Which of 14 crystals of space group P-43m has a volume per atom of 17.7 Å³, within 0.9 Å³? I calculated the volume per atom for one candidate at a time, using MACE-MPA-0 in MACE 0.3.16. Below is the mean atomic mass of each candidate, which is already known.

```
candidate,mean atomic mass (u)
NaTiCu3Se4,64
GaIn3Sb4,113
Na3CuI4,80
Ti4GeC3,38
Si4GeC3,28
MgCd3Se4,85
Mg3Cu3P4,39
Be3CuS4,27
Na3CuBr4,57
Cu3SbS4,55
Na3CuCl4,34
Ni4N,50
Ta4Fe4BiSb3,127
Ti4CoIr3Sb4,110
```

For crystals of space group P-43m, earlier results show a larger volume per atom mostly in those with a higher mean atomic mass. The search follows this.

First candidate: NaTiCu3Se4, giving 23.1 Å³. The value is too high, so a lower mean atomic mass is needed. Mg3Cu3P4, at 39 u, gives 18.2 Å³. This is the crystal I was looking for, so the search ends here.